The aim is to find the strain along [1-100] under uniaxial stress at which WN (WC type) has a density of 15.982 g/cm³, to within 0.008 g/cm³. The runs use r2SCAN in VASP. The choice is limited to -1, -0.5, 0, +0.5 and +1 %. Settings in between can't be run.

Run one is at +1 % and yields 15.941 g/cm³. So far the result is too low. We know that stretching a crystal usually lowers its density. That points to 0 %, which gives 16.023 g/cm³. Drawing a straight line through the last two results gives roughly +0.50 %. The nearest setting we can use is +0.5 %, and it gives 15.982 g/cm³. That matches 15.982 g/cm³ within the tolerance, so no more runs are needed.